Here is the search for a minimum direct gap of 0.970 eV, within 0.200 eV, among 10 crystals of three elements. Each candidate was calculated in turn with LDA in VASP. These calculations start from structures that had already been relaxed with PBEsol.

Each candidate's mean atomic mass was known in advance:

| candidate | structure | mean atomic mass (u) |
|---|---|---|
| Si6GeC5 | R3 | 25.1 |
| AlBN2 | P3m1 | 16.5 |
| Cd4Te3Se | Pmm2 | 113.9 |
| Sn3CO8 | C2 | 41.3 |
| SrCdF4 | R-3m | 46.0 |
| Si10Ge5Sn | P1 | 47.7 |
| ScTaO4 | C2/c | 48.3 |
| Al3InAs4 | Amm2 | 61.9 |
| Sc4GaN5 | R-3m | 32.0 |
| GeSnO4 | I4_1md | 42.6 |

Among crystals of three elements, a higher mean atomic mass has mostly gone with a smaller minimum direct gap in earlier results. That steered which candidate I picked next.

The first candidate was Sn3CO8, and its minimum direct gap came out as 1.739 eV.

Since the result was too high, I moved to a crystal with a higher mean atomic mass, ScTaO4 (48.3 u), and got 3.757 eV.

Against the rule of thumb, ScTaO4 took the result further from the target, which shows that the mean atomic mass isn't all that matters. To bring the value down, I chose Cd4Te3Se, with a higher mean atomic mass of 113.9 u, and it gave 0.344 eV.

Too low, so I picked Al3InAs4, whose mean atomic mass of 61.9 u is lower. Its result was 1.033 eV.

That matches the target of 0.970 eV, so the search among the crystals ended here after four runs.